Question: at which biaxial strain in the (110) plane does the minimum direct gap of ZrO2 (P4_2/nmc) reach 4.026 eV, within 0.020 eV? Calculations with PBE in CP2K answer it. Runs can be made only at -3.6, -2.4, -1.2 and 0 %. Settings in between cannot be run.

The first run is at 0 %. It gives 4.186 eV. The first run used a setting at one end of the range. Its result was too high. Only settings on one side remain. The next run uses −2.4 % and gives 4.030 eV. The tolerance is met. The search stops here.